At which pressure does P (Pm-3m) have a Fermi velocity of 16.273 ×10⁵ m/s, within 0.030 ×10⁵ m/s? Calculations with LDA in GPAW 26.7.0 provide the answer. Before these calculations, the structures were relaxed with a different method, r2SCAN+D3(BJ). Runs exist for 0, 2.5, 5 and 10 GPa and for no other settings, so the question has to be answered on this grid.

Our first run is at 10 GPa. It gives 16.693 ×10⁵ m/s. Since the first run, made at the end of the range, gave a value that was too high, every setting that could lower it lies on the same side. We take 5 GPa next and find 16.439 ×10⁵ m/s.

From a straight line through the two latest points, the target should lie near 1.7 GPa. The closest setting available, 2.5 GPa, yields 16.291 ×10⁵ m/s. This is within the tolerance of the target, so the search ends here.

The following table summarises the runs made, keeping the order in which they were done.

| pressure (GPa) | mean Fermi velocity (×10⁵ m/s) |
|---|---|
| 10 | 16.693 |
| 5 | 16.439 |
| 2.5 | 16.291 |